To find out at which pressure the band gap of Sr2ZrPbO6 (Fm-3m) equals 2.809 eV within 0.020 eV, a series of WC runs was made in FLEUR. The crystal structures were relaxed with r2SCAN before these calculations. We only have calculations at 0, 2.5, 5 and 7.5 GPa, so those are the settings to choose from.

The first run, at 0 GPa, gives 2.643 eV. At the end of the range, the first run gave a value that is too low. That leaves settings on one side only. Next is 2.5 GPa, which gives 2.815 eV. That counts as a match for the target, and the search ends here after two runs. By interpolation between runs, the setting for exactly 2.809 eV is about 2.41 GPa.